Looking through crystals that contain copper for a given maximum zone-centre phonon frequency without LO shift

Here 8 crystals that contain copper are checked one at a time for a maximum zone-centre phonon frequency without LO shift of 386 cm⁻¹, to within 6 cm⁻¹, using PBEsol in VASP.

For reference, the table below gives the mean nearest-neighbour distance of the candidates, taken from earlier calculations.

```
candidate   structure  mean nearest-neighbour distance (Å)
Ga2CuAuS4         I-4                               2.3060
CuAgCl2        P4/mmm                               2.6294
CoCuSiGe       Pmc2_1                               2.3026
SrCu2Ge2       I4/mmm                               2.6088
GaIn2Cu3O6      P-3m1                               1.9048
In2Ni3Cu        P-6m2                               2.5074
Al2CuAg         P-6m2                               2.6119
AlNiCu2         F-43m                               2.4702
```

Earlier results for crystals that contain copper show that those with a larger mean nearest-neighbour distance mostly have a lower maximum zone-centre phonon frequency without LO shift. We use this to choose the next candidate. The search opens with Al2CuAg, whose maximum zone-centre phonon frequency without LO shift is 288 cm⁻¹. That is below the target. A crystal with a smaller mean nearest-neighbour distance should help, so AlNiCu2 (2.4702 Å) is next, giving 315 cm⁻¹. The result is too low. We move to Ga2CuAuS4, whose mean nearest-neighbour distance is smaller at 2.3060 Å, and get 359 cm⁻¹. That is too low, so next is a crystal with a smaller mean nearest-neighbour distance. This is CoCuSiGe, at 2.3026 Å, and it gives 384 cm⁻¹. Found it after four runs. The search ends.